We searched 12 crystals that contain phosphorus for a band gap of 2.9 eV within 0.1 eV, calculating one candidate at a time with PBE0@PBE in GPAW. Prior to these runs, each structure was relaxed with r2SCAN.

Known values of the mean atomic mass for the candidates:

```
candidate  structure  mean atomic mass (u)
AlPS4            I-4                 31.03
GaInP2           R3m                 61.62
Ca2PH3O6       P-62m                 17.51
Y2BeP2S        P-6m2                 46.81
B5As2P3         Imm2                 29.68
AgPO3            R3m                 37.37
GaInP2         P-4m2                 61.62
AlIn2P3        I-4m2                 58.26
Ga3As2P        I-4m2                 65.00
K4HgP2          R-3m                 59.85
SnP2H5CI3       Amm2                 48.20
Ga5InAs5P         Cm                 72.42
```

Earlier results for crystals that contain phosphorus show that those with a higher mean atomic mass mostly have a smaller band gap, which guides the choice. We start with SnP2H5CI3, which gives 2.4 eV. Below the target, hence AgPO3 next, whose mean atomic mass of 37.37 u is lower. Result: 3.9 eV. A linear estimate from the last two results points to a mean atomic mass near 44.59 u, so we take Y2BeP2S (46.81 u), the nearest remaining, and get 2.5 eV. The search ends without a match. The results so far and the search rule put the wanted mean atomic mass between 37.37 u and 46.81 u, and no untried candidate falls in that range. The closest result was that of Y2BeP2S, at 2.5 eV.